Screening crystals that contain molybdenum by volume per atom

We search 14 crystals that contain molybdenum for one with a volume per atom of 10.33 Å³ within 0.30 Å³, calculating the volume per atom with LDA in SIESTA for one candidate at a time. Each candidate's mean atomic mass, known in advance, appears in the table below.

| candidate | structure | mean atomic mass (u) |
|---|---|---|
| Ni3Mo | Pmmn | 68 |
| TiMoC2 | R-3m | 42 |
| Al5Ru3Mo3 | Cm | 66 |
| BaSrMoO4 | I4mm | 55 |
| TaMoO4 | P2_1/c | 57 |
| WMoSe4 | Pmn2_1 | 99 |
| MoSn3O8 | Immm | 48 |
| ReMoO6 | P4/mmm | 47 |
| Nb2W3Mo3 | R-3m | 128 |
| W2MoO9 | P-3m1 | 51 |
| ReMoS4 | Cm | 68 |
| WMoN2 | Pmm2 | 77 |
| WMo2 | P-3m1 | 125 |
| NbMo | R-3m | 94 |

We rely on earlier results for crystals that contain molybdenum, in which a higher mean atomic mass mostly accompanies a larger volume per atom, to select among the candidates. The first candidate, Ni3Mo, gives 11.15 Å³. The value exceeds the target, and we choose TaMoO4, whose mean atomic mass is lower at 57 u. It gives 10.25 Å³. With this result, the search finds the crystal that matches the target of 10.33 Å³.